### Screening crystals that contain cobalt for a specified formation energy

Which of 13 crystals that contain cobalt has a formation energy of −0.85 eV/atom, within 0.04 eV/atom? To find out, the formation energy was calculated for one candidate after another with PBEsol in the unnamed plane-wave code.

The following table shows the mean nearest-neighbour distance of each candidate, which was obtained in earlier calculations.

```
candidate	structure	mean nearest-neighbour distance (Å)
Sc2FeCoO6	R3	1.94
ZnCoPb2O4	P4/mmm	2.03
CoCuGe2	Pmn2_1	2.34
CoCuAgSn	Pmmm	2.63
Co2Ni4Pt3	C2/m	2.51
CoCu2Ag	P-6m2	2.52
MnCoGe	P6_3/mmc	2.38
Al2Co	CdI2 type	2.43
VCoNiSi3	R3m	2.31
In2CoCu	Heusler	2.71
LiCo2Sn	Heusler	2.53
Co8PdRu	P2/c	2.43
CoNiCuAgSn4	Pm	2.57
```

For crystals that contain cobalt, earlier results suggest that a larger mean nearest-neighbour distance usually goes with a higher formation energy. This trend helped to decide which candidate to try next.

The search started with Sc2FeCoO6, giving a formation energy of −2.30 eV/atom. The result falls short of the target, so Al2Co was chosen for its larger mean nearest-neighbour distance (2.43 Å). It gives −0.22 eV/atom. A linear estimate based on the last two results suggests a mean nearest-neighbour distance of about 2.28 Å. Of the remaining crystals, VCoNiSi3 (2.31 Å) lies nearest to this, and its result is −0.52 eV/atom. Since the result is too high, I moved to ZnCoPb2O4, whose mean nearest-neighbour distance is smaller at 2.03 Å, and this gives −0.87 eV/atom. This is within the tolerance, so this crystal is the one that was being looked for.